# Adjusting thickness of a film with (11-20) faces to reach a target mean nearest-neighbour distance in NiCu3 (R-3m)

For NiCu3 (R-3m), we look for the thickness of a film with (11-20) faces that gives a mean nearest-neighbour distance of 2.4398 Å within 0.0002 Å. The mean nearest-neighbour distance is calculated with SevenNet-0, using SevenNet. The available settings are 3.7, 5, 6.2 and 7.5 Å. Values between them cannot be run.

The first setting tried is 5 Å, which gives 2.4264 Å.
The result is too low, and one point does not give a direction. A second run at 6.2 Å gives 2.4394 Å.
Continuing in the same direction, we run at 7.5 Å. The result is 2.4399 Å.
The result meets the target of 2.4398 Å within the tolerance. The search stops here.